Calculations with PBEsol in VASP 6.6.1 determine at which strain along [001] under uniaxial stress the volume per atom of HfNb2VO8 (Cmmm) comes to 11.446 Å³ within 0.005 Å³. The available settings are limited to -0.8, 0, +0.8 and +1.6 %.

A first run at 0 % gives a value of 11.414 Å³.

So far the result is too low. From physics, stretching a crystal usually gives it more volume. This points to +0.8 %, and the run gives 11.445 Å³.

This satisfies the tolerance, and the search concludes.